Calculations with rigid-ion Morse, run in LAMMPS 22 Jul 2025, can tell us at which biaxial strain in the (0001) plane the volume per atom of TiNiO3 (R3c) comes to 9.97 Å³, within a tolerance of 0.03 Å³. The calculations can only be carried out at a fixed set of settings, namely -2, -1, 0, +1 and +2 %.

A first calculation at 0 % yields 10.16 Å³. With the current result too high, physics offers a clear hint: stretching a crystal usually gives it more volume. Following that hint, the search moves to −1 %, which gives 10.03 Å³.

The direction was right and the step too small. At −2 %, further along, the result is 9.90 Å³. The search ends without a match. Between −2 % and −1 %, which sit next to each other among the available settings, the result passes through 9.97 Å³, but neither run lands close enough. Of the two, −1 % comes nearest, at 10.03 Å³. Interpolating in a straight line suggests the target would be reached at about −1.5 %.

The table below lists every run described above, in the order in which it was carried out.

| strain (%) | volume per atom (Å³) |
|---|---|
| 0 | 10.16 |
| −1 | 10.03 |
| −2 | 9.90 |